**Selecting one of the crystals of space group P4/mmm by its band gap**

I want to find which of the 10 crystals of space group P4/mmm reaches a band gap of 3.63 eV, within 0.20 eV. To answer this I calculate one candidate at a time with r2SCAN+D3(BJ) in GPAW 26.7.0. For each candidate, the formation energy is known from earlier calculations:

| candidate | formation energy (eV/atom) |
|---|---|
| HgPbF6 | −1.8081 |
| K2CaH2Br2 | −1.3951 |
| CsPbICl2 | −1.6495 |
| Au2BrCl | 0.1953 |
| CsNaF2 | −2.6575 |
| K2CdBr2F2 | −2.2762 |
| CsPbIBr2 | −1.5527 |
| CsPbIF2 | −2.1024 |
| CaAg2H2Cl2 | −0.4623 |
| Na4SrTe2F2 | −1.7997 |

Earlier results for crystals of space group P4/mmm show that those with a higher formation energy mostly have a smaller band gap. This relation guides the choice among the candidates.

The first candidate is CsPbIBr2, with a band gap of 1.66 eV. That is too low, so the next candidate should have a lower formation energy. I chose CsNaF2, whose formation energy is −2.6575 eV/atom. It gives 4.66 eV. A straight line through the last two results puts the target at a formation energy of about −2.2782 eV/atom. Of the remaining candidates, K2CdBr2F2 comes nearest (−2.2762 eV/atom), and it gives 3.60 eV. This crystal meets the criterion, so I stopped after three runs.